**Selecting a crystal from crystals that contain copper by its degree of spin polarisation near the Fermi level**

In this section I try to find which of 10 crystals that contain copper has a degree of spin polarisation near the Fermi level of 26.2 % to within 3.0 %, calculating the degree of spin polarisation near the Fermi level of one candidate after another with PBEsol in VASP.

For each of the candidates, the volume per atom had already been calculated previously, and the values are listed below.

```
candidate   structure  volume per atom (Å³)
CoCu4Ru        P4/mmm                 13.73
GaInCuO4          R3m                 11.58
CdCu2SnO4       P-3m1                 14.47
Zn3CuO4          P3m1                 11.69
MnCuF4           Cmmm                 11.82
MgCuO2           R-3m                  9.34
Cs2CuCl4       I4/mmm                 28.87
GdCu5          P6/mmm                 14.45
FeCu3      Cu3Au type                 11.50
NiCu           P4/nmm                 10.82
```

The choice of candidates was guided by earlier results for crystals that contain copper, which show that those with a larger volume per atom mostly have a lower degree of spin polarisation near the Fermi level.

I started with MnCuF4, and its degree of spin polarisation near the Fermi level comes out as 100.0 %.

Since the result is too high, I chose a crystal with a larger volume per atom next, namely Cs2CuCl4 (28.87 Å³), and it gives 28.3 %.

This value is sufficiently close to the target, so this crystal is the one the search was aiming for.